The question is which of 11 crystals of three elements has a minimum direct gap of 1.61 eV, within 0.20 eV. The minimum direct gap is calculated with MS2 in VASP, one candidate after the other. The structures used here come from an earlier relaxation with LDA. The table lists the mean atomic mass of each candidate. These values are already known.

| candidate | structure | mean atomic mass (u) |
|---|---|---|
| SiGeO4 | P2_1 | 27 |
| TiGeO4 | P2_1 | 31 |
| GaInAs2 | P3m1 | 84 |
| ZrGeO4 | P-4m2 | 38 |
| Si2GeN4 | Pm | 26 |
| GaInP2 | P3m1 | 62 |
| ZrTiO4 | I-4m2 | 34 |
| Ga5As3P2 | I-4m2 | 64 |
| ZrHf3O8 | P-4m2 | 63 |
| Ga5Sb2As3 | I-4m2 | 82 |
| ZrSiO4 | P-4m2 | 31 |

Earlier results for crystals of three elements show that those with a higher mean atomic mass mostly have a smaller minimum direct gap. This guides the choice.

Candidate 1 is Ga5Sb2As3, with a result of 0.41 eV. This falls short. The next candidate, Ga5As3P2, has a lower mean atomic mass of 64 u. Its result is 1.55 eV. This crystal meets the target of 1.61 eV. The search ends here.